### Which of the crystals that contain hafnium has the wanted band gap

The target is a band gap of 1.15 eV, within 0.20 eV. There are 10 crystals that contain hafnium to choose from. Each is calculated in turn with HSE06 in the unnamed code. The crystal structures were relaxed beforehand with another method, PBEsol. The table below gives the mean atomic mass of each candidate, which is already known.

| candidate | structure | mean atomic mass (u) |
|---|---|---|
| Hf2GeN4 | P2_1/m | 69 |
| ZrHfNb2O8 | C222 | 49 |
| KLaHf2S6 | P4/mmm | 73 |
| HfSi2O6 | C2 | 37 |
| ZrHfMo2N4 | P2/m | 65 |
| HfSi4GeN8 | Pm | 34 |
| HfPtSi | Pnma | 134 |
| Hf2CoCuGe2 | R3m | 104 |
| MgHf3N4 | Pm-3m | 77 |
| Hf3CrN4 | C2/m | 80 |

Earlier results for crystals that contain hafnium show a trend. Those with a higher mean atomic mass mostly have a smaller band gap. We use this to guide the choice.

1. We start with HfPtSi, which gives 0.00 eV.
2. The result is below the target. The next choice is Hf3CrN4, with a lower mean atomic mass of 80 u. It gives 0.00 eV.
3. The value falls short of the target. Hf2GeN4, whose mean atomic mass is lower at 69 u, is calculated next. It gives 2.72 eV.
4. The result is above the target. The next choice is MgHf3N4, with a higher mean atomic mass of 77 u. It gives 0.00 eV.
5. Joining the last two results by a straight line points to a mean atomic mass near 74 u. KLaHf2S6 is nearest among those left, with 73 u, and gives 1.11 eV.

This crystal meets the target. The search took five runs.